Goal: among 11 crystals of space group Pmmn, find one with a mean nearest-neighbour distance of 2.7144 Å within 0.0300 Å. Each candidate is calculated in turn with MACE-MPA-0 using MACE. Already known for every candidate is its mean atomic mass, given here.

```
candidate  mean atomic mass (u)
TiNi2Ge                    59.5
BaSrCuO3                   56.1
Zn2SeS                     60.4
In3Sn                     115.8
NiPtGe                    108.8
AlCu                       45.3
ScBO3                      20.8
TaNbN2                     75.5
RuB2                       40.9
Cu3Sn                      77.3
AlNi3                      50.8
```

Earlier results for crystals of space group Pmmn show that those with a higher mean atomic mass mostly have a larger mean nearest-neighbour distance. This guides the choice. First up: TaNbN2, with a mean nearest-neighbour distance of 2.2047 Å. Since the result falls short of the target, NiPtGe follows, with a higher mean atomic mass of 108.8 u, and yields 2.3966 Å. Too low. Turning to a higher mean atomic mass, the next candidate is In3Sn (115.8 u), which gives 3.3206 Å. Outcome: no crystal found. The results and the guiding rule point to a mean atomic mass between 108.8 u and 115.8 u for the wanted crystal, with 2.7144 Å as the aim, yet no untried candidate lies in that interval. Runs made: three runs. Closest result: 2.3966 Å, for NiPtGe.